### Screening sheets that contain platinum for a given ionisation energy

This section identifies which of 10 sheets that contain platinum reaches an ionisation energy of 8.08 eV to within 0.09 eV. Each candidate is calculated in turn with HSE06@PBE in GPAW. Structural relaxation had been carried out with PBE+D3(BJ) before the present calculations.

The following table lists the band gap of the candidates, taken from earlier calculations.

<table>
<tr><th>candidate</th><th>form</th><th>band gap (eV)</th></tr>
<tr><td>PdPtCl4</td><td>2 layers</td><td>2.44</td></tr>
<tr><td>PtO2</td><td>3 layers</td><td>2.92</td></tr>
<tr><td>HfPt2Se6</td><td>2 layers</td><td>1.05</td></tr>
<tr><td>PtS2</td><td>parallel, S over Pt</td><td>1.98</td></tr>
<tr><td>PtSe2</td><td>parallel, Se over a deeper Se</td><td>0.50</td></tr>
<tr><td>PtTe2</td><td>turned 180°, Te over Te</td><td>0.62</td></tr>
<tr><td>HfPtSe4</td><td>2 layers</td><td>0.98</td></tr>
<tr><td>HfPtS4</td><td>3 layers</td><td>1.50</td></tr>
<tr><td>PtSnS4</td><td>3 layers</td><td>1.86</td></tr>
<tr><td>Hf4PtSe2S8</td><td>single layer</td><td>1.61</td></tr>
</table>

Earlier results for sheets that contain platinum link a larger band gap to a higher ionisation energy in most cases, and the candidates are chosen accordingly. The first candidate is PtSe2, with a calculated ionisation energy of 5.04 eV. This is below the target, so a crystal with a larger band gap is next: PtO2, with 2.92 eV. It gives 8.09 eV. PtO2 gives 8.09 eV, which meets the target, and the search ends.